**Crystals that contain aluminium screened for a target density**

Out of 9 crystals that contain aluminium, one with a density of 11.8 g/cm³ is wanted, within 0.3 g/cm³. The density of each candidate is calculated separately, with PBEsol+D4 in GPAW 26.7.0. Each candidate's mean atomic mass is already available and is shown in the table below.

| candidate | structure | mean atomic mass (u) |
|---|---|---|
| Ti3Al | Fm-3m | 43 |
| Al3Cu | P4/mmm | 36 |
| Al3Cu | Cu3Au type | 36 |
| AlRh | CsCl type | 65 |
| AlAu | CsCl type | 112 |
| AlIr | CsCl type | 110 |
| TiAl | CsCl type | 37 |
| MgAl2Ge2 | P-3m1 | 45 |
| TiAl | WC type | 37 |

Earlier results for crystals that contain aluminium show that those with a higher mean atomic mass mostly have a higher density. This guides the choice of candidates. We start with Al3Cu (Cu3Au type), which gives 4.1 g/cm³. The result is below the target. We therefore move to a crystal with a higher mean atomic mass, namely AlAu (112 u), which gives 11.8 g/cm³. The result lies within the tolerance, which makes this the crystal the search set out to find.